Sought is the one among 12 crystals that contain calcium whose formation energy equals −2.3710 eV/atom within 0.0900 eV/atom. Each candidate is calculated in turn with PBE using VASP. Known values of volume per atom, from earlier calculations, are collected in the table below for all candidates.

| candidate | volume per atom (Å³) |
|---|---|
| Ca2VSbO6 (P2_1/c) | 12.1 |
| Ca2GaNiGe2 (Pnnm) | 21.0 |
| CaMnPb2 (I4/mmm) | 27.1 |
| Ca2Fe7P4 (Pmn2_1) | 13.9 |
| SrCaCo2O4 (I4/mmm) | 12.6 |
| Ca2Ta2O7 (Fd-3m) | 13.3 |
| CaLaInO4 (I4mm) | 15.2 |
| CaY4CdSe8 (F-43m) | 30.2 |
| Ca2HfRuO6 (P4/mmm) | 12.9 |
| SrCaTiRuO6 (Pmmm) | 12.0 |
| Ca2ZnNi2 (C2/c) | 19.4 |
| CaZnTe2 (R-3m) | 28.4 |

For crystals that contain calcium, earlier results point to a trend: a larger volume per atom mostly comes with a higher formation energy. The choice of candidates follows it. The search begins with CaY4CdSe8, which gives −1.7146 eV/atom. With the value above the target, CaMnPb2 is tried next for its smaller volume per atom of 27.1 Å³. The result is −0.0336 eV/atom. The result for CaMnPb2 moved away from the target, against the rule of thumb, so the volume per atom is not all that counts. The search continues. Since the result is too high, the next candidate has a smaller volume per atom. Ca2VSbO6, with 12.1 Å³, gives −2.3709 eV/atom. This is the crystal that was looked for, and the search ends here.